### Looking for the right volume per atom among crystals that contain bismuth

Among 10 crystals that contain bismuth, we calculate the volume per atom of one candidate at a time with PET-OMat-S in UPET, looking for one within 0.7 Å³ of 36.0 Å³. What we already know is the mean atomic mass of each crystal:

```
candidate	mean atomic mass (u)
Ga2BiAs (P-4m2)	105.84
TmNiBi (half-Heusler)	145.53
PbBi3 (Cm)	208.53
AlIn3Bi2Sb2 (Cm)	129.12
LaGe2BiO6 (R-3m)	58.91
Cu2AuBi3 (P-3m1)	158.50
Cs3BiSbI9 (P3m1)	133.68
BiSb (P4/mmm)	165.37
Ni3CuSn2Bi (Cm)	98.00
LiPd2Bi (P4/mmm)	107.19
```

Past results for crystals that contain bismuth point the way, since a higher mean atomic mass in these crystals has mostly come with a larger volume per atom.

The search begins with Ni3CuSn2Bi, giving 17.5 Å³.

The value lies below the target. A crystal with a higher mean atomic mass should help, so Cu2AuBi3 (158.50 u) is next, giving 23.4 Å³.

That falls short of the target, which points to a higher mean atomic mass. The choice is PbBi3, with a mean atomic mass of 208.53 u, and it comes out at 35.6 Å³.

This is the crystal we were looking for.